Target: a minimum direct gap of 2.9 eV, within 0.1 eV. Candidates: 8 crystals of space group P-6m2. Method: r2SCAN+D4 in VASP 6.6.1, one calculation per candidate. Each candidate's mean atomic mass is already available. Here they are.

| candidate | mean atomic mass (u) |
|---|---|
| Al2SeS | 41.25 |
| NaCdCO3F | 30.63 |
| InTe | 121.21 |
| Al2AgAuO4 | 52.85 |
| GaBAsN | 42.37 |
| KCdCO3F | 32.93 |
| CsCdCO3F | 46.33 |
| RbCdCO3F | 39.55 |

For crystals of space group P-6m2, earlier data suggest the mean atomic mass and the minimum direct gap mostly move in opposite directions: a higher mean atomic mass usually means a smaller minimum direct gap. This steers the search.

Candidate one is InTe, and it gives 0.8 eV. Too low, so the next pick has a lower mean atomic mass. That is GaBAsN, at 42.37 u, and it comes out at 1.0 eV. The result is below the target. Moving to a lower mean atomic mass, we try NaCdCO3F (30.63 u), which gives 2.9 eV. That is a match, which ends the search after three runs.